We screen 10 crystals that contain nickel for a density of 6.018 g/cm³, within 0.100 g/cm³, calculating one candidate after another with vdW-DF3-opt1 in Quantum ESPRESSO 7.5.

Each candidate's mean atomic mass is already available, as listed below.

| candidate | structure | mean atomic mass (u) |
|---|---|---|
| ZrAlNi2 | P6_3/mmc | 58.90 |
| ZrNiGe2 | P4/nmm | 73.79 |
| InNi | CsCl type | 86.76 |
| Al2Ni3Cu | P4/mmm | 48.93 |
| Al3CoNi2 | P-3m1 | 42.88 |
| NiAgSn | I4/mmm | 95.09 |
| NiGe2 | fluorite | 67.98 |
| NiPd2IrSi4 | Pm | 72.01 |
| NiSiGe | half-Heusler | 53.14 |
| ZrNi2Sn | P6_3/mmc | 81.83 |

The choice is guided by earlier results for crystals that contain nickel: where the mean atomic mass is higher, the density is mostly higher as well.

First, Al2Ni3Cu is calculated: 7.115 g/cm³. The value is above the target. A candidate with a lower mean atomic mass, Al3CoNi2 at 42.88 u, gives 6.086 g/cm³. The result is within tolerance, and the search ends with this crystal after two runs.